The task was to find a crystal with a density of 6.24 g/cm³, within 0.10 g/cm³, among 12 crystals of space group Fddd. Calculations used PBEsol in the unnamed plane-wave code, one crystal after another. We already had the mean atomic mass of all candidates. Here it is.

| candidate | mean atomic mass (u) |
|---|---|
| ZrSi2 | 49.1 |
| VSi2 | 35.7 |
| TiSi2 | 34.7 |
| WSi2 | 80.0 |
| Ge2Sn | 88.0 |
| S | 32.1 |
| TiC2 | 24.0 |
| TiGe2 | 64.4 |
| MoSi2 | 50.7 |
| Al2Ru | 51.7 |
| Sb | 121.8 |
| TiAl2 | 33.9 |

The choice followed earlier results for crystals of space group Fddd. In these, the density was mostly higher where the mean atomic mass was higher.

First came TiGe2. Its density was 6.90 g/cm³. The result was above the target. We chose Al2Ru, whose mean atomic mass was lower at 51.7 u. It gave 6.26 g/cm³. This was the one. It met the target of 6.24 g/cm³, and the search ended after two runs.